Finding the biaxial strain in the (110) plane that gives KMgF3 (cubic perovskite) a chosen minimum direct gap

At which biaxial strain in the (110) plane does the minimum direct gap of KMgF3 (cubic perovskite) come to 7.359 eV, within 0.010 eV? We answer this with PBE calculations in VASP 6.6.1. The search is limited to the settings -1, -0.5, 0, +0.5 and +1 %.

The first run is at 0 %. It gives 7.294 eV.

This is too low. One run does not show which way to go. A second run at +1 % gives 7.164 eV.

The linear estimate from the last two runs is about -0.50 %. We run the nearest setting, -0.5 %. The result is 7.330 eV.

Right direction, too small a step. The next run goes further, to -1 %. It returns 7.363 eV.

Target reached: at -1 %, the value is 7.363 eV. The search needed four runs.

An interpolation between the runs puts exactly 7.359 eV at about -0.939 %.